Setting the lattice parameter a of Sc2AlN3 (P2/m) through the choice of share of N replaced by C

We want the share of N replaced by C at which Sc2AlN3 (P2/m) has a lattice parameter a of 5.298 Å, to within 0.001 Å. The runs use LDA in CP2K 2026.2. The available settings are 0, 4.17, 8.33 and 16.67 %. There are no runs at any other setting.

The first calculation, at 4.17 %, yields 5.306 Å. 16.67 % next, since the result is too high and a single run shows no direction. It gives 5.323 Å.

The step went the wrong way, so we switch sides to 0 %. It gives 5.298 Å. That meets the target of 5.298 Å within the tolerance, which ends the search.

All runs so far, in the sequence in which they were made, are collected below.

| share replaced (%) | a (Å) |
|---|---|
| 4.17 | 5.306 |
| 16.67 | 5.323 |
| 0 | 5.298 |